We seek the pressure at which BeSe (zinc blende) has a density of 4.512 g/cm³, within 0.030 g/cm³. The calculations use PBE in VASP. Only the following settings can be computed: 0, 3, 6 and 12 GPa.

At 0 GPa, the first run yields 4.201 g/cm³. The value so far is too low. We know that pressure raises the density. The next setting is therefore 6 GPa. It gives 4.505 g/cm³. This is within the tolerance. The search ends.